Goal: one of 11 crystals that contain nitrogen with a transverse speed of sound of 6.1 km/s, within 0.1 km/s. Candidates are calculated singly with PET-OMAD-S in UPET.

The candidates and their known mean atomic mass are as follows.

| candidate | structure | mean atomic mass (u) |
|---|---|---|
| TaNbN2 | P4/mmm | 75.47 |
| ScN | rock salt | 29.48 |
| Sc2AlInN4 | P4/mmm | 35.97 |
| SiGe5N8 | R-3m | 35.95 |
| TaWCN | P31m | 97.70 |
| Ti2NbCN2 | Amm2 | 38.11 |
| GaAlN2 | P-4m2 | 31.18 |
| Al2InAsN2 | I-4m2 | 45.29 |
| Zr3Hf3SiC2N3 | Cm | 75.27 |
| Sc4S3N | Pm-3m | 36.25 |
| HfMo2N3 | P-3m1 | 68.74 |

Earlier results for crystals that contain nitrogen show that those with a higher mean atomic mass mostly have a smaller value of transverse speed of sound. I use this to choose the next candidate.

My first run is for Zr3Hf3SiC2N3, and the result is 3.5 km/s. That is too low, so I take a crystal with a lower mean atomic mass next: ScN, whose mean atomic mass is 29.48 u. It gives 6.1 km/s. With this crystal the search is complete after two runs.